# Finding a crystal with a chosen gap between filled and empty levels among rhenium-doped crystals

Candidates are calculated one after another until one has a gap between filled and empty levels of 0.475 eV, within 0.060 eV. The pool holds 15 rhenium-doped crystals. The method is HSE06 in the unnamed plane-wave code. The following table shows the distance to the site's neighbours for each candidate. The values come from earlier calculations.

| candidate | crystal structure | defect | mean distance to neighbours (Å) |
|---|---|---|---|
| TaNO | C2/m | Re-doped, cell of 36 atoms | 2.0194 |
| InCuSe2 | I-42d | Re-doped, cell of 32 atoms | 2.4140 |
| SiC | P6_3mc | Re-doped, cell of 32 atoms | 1.9901 |
| ScTaO4 | P2/c | Re-doped, cell of 24 atoms | 1.9683 |
| ZrO2 | P4_2/nmc | Re-doped, cell of 48 atoms | 1.9903 |
| SnS2 | Fd-3m | Re-doped, cell of 24 atoms | 2.4264 |
| GeTe | R3m | Re-doped, cell of 54 atoms | 2.7746 |
| Ta3N5 | Cmcm | Re-doped, cell of 48 atoms | 2.0650 |
| HfO2 | P4_2/nmc | Re-doped, cell of 48 atoms | 1.9957 |
| SnS | Pnma | Re-doped, cell of 32 atoms | 2.3782 |
| Cu2ZnSnSe4 | I-42m | Re-doped, cell of 40 atoms | 2.3863 |
| SrTiO3 | I4/mcm | Re-doped, cell of 40 atoms | 1.9837 |
| SiO2 | P4_2/mnm | Re-doped, cell of 48 atoms | 1.9391 |
| InP | wurtzite | Re-doped, cell of 36 atoms | 2.3220 |
| Si3N4 | P31c | Re-doped, cell of 28 atoms | 1.9480 |

For rhenium-doped crystals, the distance to the site's neighbours and the gap between filled and empty levels tend to move in opposite directions. A larger distance to the site's neighbours usually means a smaller gap between filled and empty levels. The search uses this pattern.

The first candidate is Re-doped Cu2ZnSnSe4. Its gap between filled and empty levels comes out as 0.664 eV. The value is too high. The search moves to a larger distance to the site's neighbours. For Re-doped SnS2, with 2.4264 Å, the result is 1.163 eV. The calculation for Re-doped SnS2 did not bring the target closer. Clearly the distance to the site's neighbours does not decide alone. The search continues. To lower the result, the search moves to a larger distance to the site's neighbours: Re-doped GeTe, with 2.7746 Å, gives 0.513 eV. This crystal is the one that was looked for.